This search asks at which biaxial strain in the (0001) plane the band gap of BaTiO3 (R3m) reaches 4.57 eV, within 0.01 eV. GLLB-SC calculations in GPAW answer it. The crystal structures come from an earlier relaxation with PBEsol. A run is possible at 0, +1.5, +3 and +4.5 %, and at no setting in between or beyond.

We start at 0 % and obtain 4.40 eV. The search opens at the extreme setting, and the result falls short of the target. Settings on one side are all that is left, and the next run, at +1.5 %, yields 4.49 eV.

A straight line through the last two runs reaches the target at about +2.8 %. The nearest available setting is +3 %, which gives 4.57 eV. The search stops at +3 %, where the value of 4.57 eV meets the target of 4.57 eV.

The table below gives each run in the sequence in which it took place.

| strain (%) | band gap (eV) |
|---|---|
| 0 | 4.40 |
| 1.5 | 4.49 |
| 3 | 4.57 |